Our question concerns ScNi2 (cubic Laves): which pressure yields a mean nearest-neighbour distance of 2.548 Å within 0.002 Å? We proceed by running PBEsol calculations in VASP. Calculations are available only at 0, 2.5, 5 and 10 GPa, so the answer has to be one of these settings.

The first run, at 10 GPa, gives 2.500 Å. Because pressure usually brings the atoms closer together and the current value is too low, the search moves to 2.5 GPa. The result there is 2.534 Å.

Drawing a straight line through the last two results, we expect the target near −0.6 GPa. We therefore run at 0 GPa, the closest available setting, and obtain 2.547 Å. The result is therefore acceptable and no further runs are needed.